## Screening crystals that contain zirconium for a target band gap

We search 11 crystals that contain zirconium for a band gap of 3.336 eV, within 0.100 eV. One candidate is calculated at a time, with PBE in VASP. The following table gives the known mean nearest-neighbour distance of the candidates. All values are from earlier calculations.

| candidate | mean nearest-neighbour distance (Å) |
|---|---|
| Sr2ZrRuO6 (Pmm2) | 2.176 |
| Zr2HfGeS8 (P-42m) | 2.438 |
| ZrAlNi (P-62m) | 2.587 |
| ZrTiSi2 (Pmmn) | 2.627 |
| MgZr4ZnO10 (Amm2) | 2.037 |
| SrZrAl2O6 (Imm2) | 1.974 |
| Ca2ZrTiO6 (Pmm2) | 2.007 |
| ZrNbN2 (I4_1/amd) | 2.241 |
| Zr2Hf2TiWN6 (C2) | 2.209 |
| ZrO2 (P4_2/mnm) | 2.117 |
| SrZrO3 (Pnma) | 2.199 |

Among crystals that contain zirconium, a larger mean nearest-neighbour distance mostly goes with a smaller band gap. Earlier results show this, and the search uses it.

1. The first candidate is MgZr4ZnO10. Its band gap comes out as 4.254 eV.
2. Above the target, so we move to a larger mean nearest-neighbour distance. ZrO2 has 2.117 Å and gives 3.552 eV.
3. By a straight line through the last two points, the target lies at a mean nearest-neighbour distance near 2.142 Å. We pick Sr2ZrRuO6, with 2.176 Å. It gives 0.000 eV.

No crystal was found. The mean nearest-neighbour distance of the wanted crystal is expected to lie between 2.117 Å and 2.176 Å, given the results and the rule that guided the search. None of the remaining candidates falls there. The nearest value came from ZrO2: 3.552 eV. The search used three runs in total.